To find the share of N replaced by P at which AlN (zinc blende) attains a density of 2.905 g/cm³, within 0.040 g/cm³, we performed a series of PBE calculations with CP2K. Since runs are possible only at 0, 25, 50, 75 and 100 %, the answer is restricted to these values.

The search started from 50 %, which gives a value of 2.721 g/cm³.

The result lies below the target. Because one run alone does not indicate the direction of change, we carried out a second calculation at 100 %, which yields 2.303 g/cm³.

Drawing a straight line through the last two points suggests that the target is reached at roughly 28 %. At the nearest available setting, 25 %, the calculation yields 2.919 g/cm³.

This is close enough to the target of 2.905 g/cm³ to fall within the tolerance, which ended the search.

The runs described above are summarized in the following table in the sequence in which they were made.

```
share replaced (%)	density (g/cm³)
50	2.721
100	2.303
25	2.919
```